The task is to find the biaxial strain in the (010) plane at which SnSiO4 (P2) has a band gap of 1.96 eV, to within 0.01 eV. Each run uses LDA in SIESTA 5.4.2. The geometries are those obtained by relaxing each crystal with PBEsol. Runs can only be done at 0, +0.8, +1.6 and +2.4 %. Nothing in between is available.

We start at 0 % and obtain 2.06 eV. With the first run at an extreme setting giving too high a value, there was only one way to go, and +0.8 % was run next, giving 2.02 eV. Right direction, but too short a step. The run at +2.4 %, further on, yields 1.96 eV. The target of 1.96 eV is met within the tolerance, and the search finishes after three runs.